## Finding the biaxial strain in the (001) plane that gives NaPF6 (Fm-3m) a chosen minimum direct gap

This section searches for the biaxial strain in the (001) plane that gives NaPF6 (Fm-3m) a minimum direct gap of 8.168 eV, within 0.010 eV, using rSCAN in Quantum ESPRESSO. The geometries used here come from an earlier relaxation with r2SCAN. Calculations are available only at the following settings: 0, +1.5, +3 and +4.5 %.

Our first setting is 0 %. The result is 8.356 eV. The first run used the setting at one end of the available range, and its result was too high. That leaves only the settings on one side, so the workflow moves on to +3 %, which gives 8.165 eV. This meets the target within the tolerance, and the search is complete after two runs. An interpolation between the runs puts the exact value of 8.168 eV at about +2.95 %.